# Matching a target band gap within a set of crystals that contain magnesium

In this example we have 13 crystals that contain magnesium and want to find one whose band gap is 7.919 eV, within 0.200 eV. The band gap is calculated for one candidate at a time, using r2SCAN in GPAW. The structures used here were not relaxed with the same method but had been relaxed beforehand with PBE.

We already know the mean atomic mass for all candidates, and it is listed below.

```
candidate           mean atomic mass (u)
MgZnS2 (P3m1)                       38.5
MgZnCdS3 (Cmc2_1)                   49.7
Mg2ZrHfO6 (R3)                      41.4
MgSiO3 (C2/c)                       20.1
Mg2HgTe2Se (I-4m2)                  97.2
MgZnSe2 (P3m1)                      61.9
MgF2 (rutile)                       20.8
MgZnAl4O8 (F-43m)                   23.3
MgZnTe2 (R-3m)                      86.2
SrMgTaAlO6 (F-43m)                  41.6
MgZnSe2 (R3m)                       61.9
LiMgOs2O6 (R32)                     50.8
Li2Mg (I4/mmm)                      12.7
```

A helpful pattern comes from earlier results for crystals that contain magnesium: when the mean atomic mass is higher, the band gap is mostly smaller. We use this to decide where to look. We begin with Mg2HgTe2Se, whose band gap comes out as 1.215 eV. The result is too low. Following our rule, we turn to MgF2, which has a lower mean atomic mass of 20.8 u, and obtain 7.804 eV. So this is the crystal we were looking for, with a result close enough to 7.919 eV. The search took two runs.